A target density among crystals of space group P4_2/mnm

Among 11 crystals of space group P4_2/mnm, I searched for one whose density is 7.6 g/cm³ to within 0.3 g/cm³. Each candidate was calculated separately with PET-OMat-S in UPET. Below, each candidate is shown with its mean atomic mass, known in advance.

\begin{tabular}{lr}
\hline
candidate & mean atomic mass (u) \\
\hline
Li2CrF6 & 20.0 \\
Ta2MnO6 & 57.0 \\
CoSn3 & 103.8 \\
Ta2ZnO6 & 58.1 \\
Tl3Ru & 178.6 \\
Ga3Co & 67.0 \\
HfNi4As2 & 80.4 \\
AlP & 29.0 \\
Ta2NiO6 & 57.4 \\
ZnS & 48.7 \\
SnO2 & 50.2 \\
\hline
\end{tabular}

I guide the choice by a trend seen in earlier results for crystals of space group P4_2/mnm: those with a higher mean atomic mass mostly have a higher density.

My first calculation was for HfNi4As2. It gave 10.1 g/cm³. The result is above the target. Next came SnO2, with a lower mean atomic mass of 50.2 u, which gave 6.6 g/cm³. From a straight line through the last two results, the target lies at a mean atomic mass of about 58.8 u. The run for Ta2ZnO6, the nearest remaining candidate at 58.1 u, gave 8.1 g/cm³. To bring the value down, I picked Ta2MnO6, with a lower mean atomic mass (57.0 u), and got 7.7 g/cm³. With this result inside the tolerance, I have found the crystal, after four runs.